### Screening indium-doped crystals for their change in volume per atom

This section describes a search among 10 indium-doped crystals for a change in volume per atom of 2.0 %, allowing 0.1 %. Candidates are calculated one at a time with r2SCAN+SOC in the unnamed plane-wave code.

The table below lists the distance to the site's neighbours of each candidate, as known from earlier calculations.

<table>
<tr><th>candidate</th><th>crystal structure</th><th>defect</th><th>mean distance to neighbours (Å)</th></tr>
<tr><td>MnAl12</td><td>Im-3</td><td>In-doped, cell of 26 atoms</td><td>2.8520</td></tr>
<tr><td>Cu2HgSiTe4</td><td>I-42m</td><td>In-doped, cell of 40 atoms</td><td>2.7826</td></tr>
<tr><td>Ti3WSi8</td><td>Amm2</td><td>In-doped, cell of 36 atoms</td><td>2.6355</td></tr>
<tr><td>BN</td><td>wurtzite</td><td>In-doped, cell of 72 atoms</td><td>1.9207</td></tr>
<tr><td>RuSi</td><td>CsCl type</td><td>In-doped, cell of 32 atoms</td><td>2.6308</td></tr>
<tr><td>Ba3Al3Ga2</td><td>P6_3/mmc</td><td>In-doped, cell of 32 atoms</td><td>2.8550</td></tr>
<tr><td>Cu2HgGeS4</td><td>Pmn2_1</td><td>In-doped, cell of 32 atoms</td><td>2.4557</td></tr>
<tr><td>TiSnPb2O6</td><td>P4mm</td><td>In-doped, cell of 40 atoms</td><td>2.1920</td></tr>
<tr><td>TaAl3</td><td>I4/mmm</td><td>In-doped, cell of 36 atoms</td><td>2.8714</td></tr>
<tr><td>Ta2GaC</td><td>P6_3/mmc</td><td>In-doped, cell of 32 atoms</td><td>2.9961</td></tr>
</table>

For indium-doped crystals, earlier results indicate that the change in volume per atom is mostly smaller where the distance to the site's neighbours is larger. The choice of candidates follows this trend.

1. We begin with In-doped Ta2GaC, whose change in volume per atom comes out at 1.2 %.
2. This is too low, so the next candidate should have a smaller distance to the site's neighbours. We take In-doped RuSi, with a distance to the site's neighbours of 2.6308 Å, and obtain 2.0 %.

With this value inside the tolerance, the search is complete after two runs, and this crystal is the one sought.